This section searches 9 films that contain aluminium for one with a work function of 4.40 eV. A deviation of 0.02 eV is allowed. Each candidate is calculated separately with PBEsol in the unnamed plane-wave code. Earlier calculations give the mean nearest-neighbour distance for every candidate. We collect them in the following table.

| candidate | crystal structure | film | mean nearest-neighbour distance (Å) |
|---|---|---|---|
| Al2Ni9Si16(311) | – | 15 Å, Al at the surface | 2.29 |
| Ti5Al12Co5Pt8(010) | – | 10 Å, Pt at the surface | 2.45 |
| AlSb(010) | Cm | 8.0 Å | 2.69 |
| AlAg3(311) | – | 10 Å, Al at the surface | 2.66 |
| TiAlCoRu(110) | F-43m | 6.3 Å | 2.47 |
| Al4CoNiRu2(100) | I4/mmm | 4.2 Å | 2.45 |
| Al13Co6Ni3Pt2Ir6(110) | – | 8 Å, Pt at the surface | 2.44 |
| Al13Co6Ni3Ag2Ir6(110) | – | 8 Å, Ag at the surface | 2.45 |
| Al13Co6Ni3Ir6Si2(110) | – | 8 Å, Si at the surface | 2.38 |

Earlier results for films that contain aluminium show a trend. Those with a larger mean nearest-neighbour distance mostly have a smaller work function. We use this to guide the choice.

The search begins with Al13Co6Ni3Pt2Ir6(110). Its work function is 4.86 eV. Since the value is too high, the search moves to a larger mean nearest-neighbour distance. The next candidate is AlSb(010), with 2.69 Å. It gives 4.41 eV. The target of 4.40 eV is met within the tolerance. The search over crystals took two runs.